Our aim is a crystal with a band gap of 9.952 eV, within 0.300 eV, among 15 crystals that contain rubidium. We calculate candidates one after the other with mBJ in VASP. A relaxation with PBE provides the crystal structures for these calculations.

The table below lists the mean atomic mass of each candidate, which is already known.

| candidate | mean atomic mass (u) |
|---|---|
| RbClO3 (R3m) | 33.8 |
| RbLi6BiO6 (R-3m) | 30.9 |
| RbMnCuS2 (I-4m2) | 53.6 |
| Rb2SnI6 (Fm-3m) | 116.8 |
| RbZn2BO3F2 (R32) | 34.8 |
| RbMgF3 (cubic perovskite) | 33.4 |
| Rb2CdSnI6 (P4/m) | 116.3 |
| RbReO4 (I4_1/a) | 55.9 |
| RbHf2AlO6 (P4/mmm) | 56.5 |
| RbZr2BiO6 (P4/mmm) | 57.3 |
| RbHf2AlS6 (P4/mmm) | 66.2 |
| CsRbCdSnI6 (P2/m) | 121.1 |
| RbCd2BO3F2 (R32) | 45.2 |
| RbBe2BO3F2 (R32) | 22.3 |
| RbLiTa2O6 (Amm2) | 55.0 |

Earlier results for crystals that contain rubidium show that those with a higher mean atomic mass mostly have a smaller band gap, and this guides the choice. Our first calculation, for RbHf2AlS6, yields a band gap of 1.197 eV. We are below the target and move to a lower mean atomic mass: RbBe2BO3F2, at 22.3 u, yields 9.778 eV. This crystal meets the criterion, and the search closes.